We look among 11 crystals that contain sulfur for a band gap of 1.584 eV within 0.070 eV, calculating one candidate after another with MS2 in GPAW. Each structure was first relaxed with r2SCAN+D3(BJ). Each candidate's mean atomic mass is known beforehand and given below.

| candidate | structure | mean atomic mass (u) |
|---|---|---|
| Ga7InSe7S | P3m1 | 74.2 |
| Ga4TeSeS2 | Cm | 68.7 |
| BiS | P-3m1 | 120.5 |
| SiS2 | P4_2/nmc | 30.7 |
| SbS | P-3m1 | 76.9 |
| TiS2 | CdI2 type | 37.3 |
| AsS | P-3m1 | 53.5 |
| In2SeS | P-6m2 | 85.2 |
| ZrHfSn2S8 | Pm | 63.6 |
| GaS | NiAs type | 50.9 |
| W2MoSnS8 | P3m1 | 69.9 |

Earlier results for crystals that contain sulfur show that those with a higher mean atomic mass mostly have a smaller band gap. This guides the choice. First: BiS, giving 0.000 eV. Too low, hence W2MoSnS8, with mean atomic mass 69.9 u, which is lower. It gives 0.152 eV. Too low. Next is SiS2, whose mean atomic mass is lower (30.7 u). Result: 2.071 eV. A straight line through the last two results puts the target at a mean atomic mass of about 40.6 u. Nearest among those left is TiS2 (37.3 u), which gives 0.228 eV. No remaining candidate lies in the required mean atomic mass window of 30.7 u to 37.3 u, which follows from the results and the rule that guided the search. The search therefore stops here, after four runs. Closest was SiS2, at 2.071 eV.